# Finding the thickness of a film with (110) faces that gives KCl (CsCl type) a target minimum direct gap

We look for the thickness of a film with (110) faces at which KCl (CsCl type) has a minimum direct gap of 4.14 eV, within 0.01 eV, using PBE calculations in GPAW. Calculations are available only at the following settings: 8.1, 10.8, 13.6 and 16.3 Å.

The search begins at 13.6 Å, with a result of 4.24 eV.

The result exceeds the target. A second run at 10.8 Å, needed to find the direction, yields 4.22 eV.

The last step did not go far enough. At 8.1 Å the result is 4.13 eV.

The result is close enough to the target of 4.14 eV, and the search stops here.

The table below lists every run described above, in the order in which it was made.

| thickness (Å) | minimum direct gap (eV) |
|---|---|
| 13.6 | 4.24 |
| 10.8 | 4.22 |
| 8.1 | 4.13 |